Which of 13 crystals that contain zirconium has a maximum zone-centre phonon frequency without LO shift of 512 cm⁻¹, within 20 cm⁻¹? The maximum zone-centre phonon frequency without LO shift is calculated with PBE in VASP, one candidate at a time. For each candidate, the mean nearest-neighbour distance is known from earlier calculations:

```
candidate           mean nearest-neighbour distance (Å)
Zr2HfTiS8 (P-42m)                                2.4572
Zr2HfS6 (P-3m1)                                  2.6950
ZrHfTi2O8 (I-4)                                  1.9066
Zr2Si (R-3m)                                     2.6294
ZrHf2SnO8 (Amm2)                                 2.0528
LiZr2BiO6 (P4/mmm)                               2.2235
ZrGe2Sn (P-4m2)                                  2.6857
Zr2HfTiSe8 (P-4m2)                               2.6646
K2ZrMoO6 (P4/mmm)                                2.1536
ZrHf3S8 (P-4m2)                                  2.5346
ZrHfCo4Si4 (C2/m)                                2.3665
Zr2HfGa (Heusler)                                2.9882
Zr2NiPtSn2 (R3m)                                 2.6818
```

Earlier results for crystals that contain zirconium show that those with a larger mean nearest-neighbour distance mostly have a lower maximum zone-centre phonon frequency without LO shift. This trend guides the choice of candidates, and it applies only to crystals that contain zirconium. LiZr2BiO6 comes first and gives 752 cm⁻¹. This is too high, so a crystal with a larger mean nearest-neighbour distance is next: ZrHf3S8, with 2.5346 Å. It gives 372 cm⁻¹. A linear estimate through the last two points gives a mean nearest-neighbour distance of about 2.4200 Å, so Zr2HfTiS8, at 2.4572 Å, is next. It yields 372 cm⁻¹. Too low: the search moves to a smaller mean nearest-neighbour distance, choosing ZrHfCo4Si4 (2.3665 Å). The result is 507 cm⁻¹. This matches the target of 512 cm⁻¹ within the tolerance, so the crystal is the one looked for.